This record follows a search through 8 crystals that contain silver for a Young's modulus of 112.03 GPa, within 2.00 GPa. Each candidate is calculated in turn with RPBE, using SIESTA. Earlier calculations give the formation energy for every candidate, as shown in the following table.

| candidate | formation energy (eV/atom) |
|---|---|
| Cs2LaAgCl6 (Fm-3m) | −2.113 |
| CoAg (WC type) | 0.461 |
| AgAu (P4/mmm) | −0.059 |
| TaNbAg2O6 (R3) | −1.872 |
| Ba2AgAuBi2 (P-3m1) | −0.770 |
| Ba2AgAuBi2 (P-6m2) | −0.774 |
| BaAgBi (P6_3/mmc) | −0.719 |
| AgAu3 (Cu3Au type) | −0.046 |

In earlier results for crystals that contain silver, the Young's modulus was mostly higher when the formation energy was higher. The next candidate is chosen with this in mind.

We start with AgAu. Its Young's modulus is 67.11 GPa. Since the value falls short of the target, CoAg was taken next because of its higher formation energy of 0.461 eV/atom. The result is 110.97 GPa. This crystal is the one the search was for. It took two runs to find it.